Using MACE-MPA-0 in MACE, we search for the biaxial strain in the (001) plane at which the mean nearest-neighbour distance of TaMo (Cmmm) equals 2.738 Å within 0.001 Å. In this exercise, calculations are limited to -0.8, 0, +0.8 and +1.6 %.

We start at 0 % and get 2.747 Å. This value is above the target. With only one point, the direction is not yet clear, so we try −0.8 % next and get 2.755 Å. From a straight line through the last two points, the target should lie near +0.90 %. The closest setting we can use is +0.8 %, and there the result is 2.740 Å. The direction was right, the step too small. At +1.6 %, further along, the result is 2.734 Å. So +0.8 % and +1.6 % bracket the target of 2.738 Å, yet neither result is close enough. The nearer one is +0.8 %, giving 2.740 Å. If we draw a straight line between the two results, it reaches the target at roughly +1.07 %.